The aim is to identify which of 12 films with (010) faces has an ionisation energy of 4.04 eV, to within 0.10 eV. The ionisation energy is calculated with PBE in CP2K, one candidate at a time. The band gap of each candidate is known from earlier calculations and is listed in the following table.

| candidate | crystal structure | film | band gap (eV) |
|---|---|---|---|
| MgZn3O4(010) | Cm | 4.9 Å | 1.88 |
| Li2CuO2(010) | Immm | 5.6 Å | 1.36 |
| KCdCl3(010) | Pnma | 4.1 Å | 4.22 |
| Ga2S3(010) | Cc | 6.6 Å | 1.92 |
| Sr2ZnWO6(010) | P2_1/c | 11.2 Å | 2.38 |
| ZrHf2TiO8(010) | Cmm2 | 6.8 Å | 3.36 |
| Ca2ClF3(010) | – | 7 Å, Cl at the surface | 5.72 |
| Li2PdO2(010) | Immm | 7.6 Å | 0.83 |
| ZrGeO4(010) | Cmmm | 6.8 Å | 1.72 |
| KYC4(010) | C2/m | 7.7 Å | 2.69 |
| SnO2(010) | Pbcn | 11.7 Å | 0.84 |
| Si5SnC2(010) | Cm | 3.6 Å | 0.85 |

Among films with (010) faces, a larger band gap has generally been found to accompany a higher ionisation energy in earlier results. The selection of candidates is guided accordingly.

The first candidate is Sr2ZnWO6(010), with an ionisation energy of 6.05 eV.

To lower the result, a candidate with a smaller band gap is selected, namely Li2PdO2(010) (0.83 eV). It yields 4.14 eV.

With this result, the crystal sought has been found, the target of 4.04 eV having been met after two runs.